The task is to find the share of As replaced by P at which AlAs (rock salt) has a longitudinal speed of sound of 5.8 km/s, give or take 0.1 km/s. We use PET-OMat-S in UPET and try one setting after another. Only 0, 25, 50, 75 and 100 % are available as settings for the runs, and any answer must be chosen from among them.

We begin with a first run at 50 %, which gives 6.4 km/s.
So far the result is too high. With only one point we do not know which way the setting should move, so a second run at 100 % follows, giving 7.5 km/s.
Using a straight line through the last two points, we estimate that the target lies at about 23 %. The run at 25 %, the nearest available setting, yields 5.8 km/s.
With 5.8 km/s at 25 %, we have reached the target of 5.8 km/s. The search took three runs.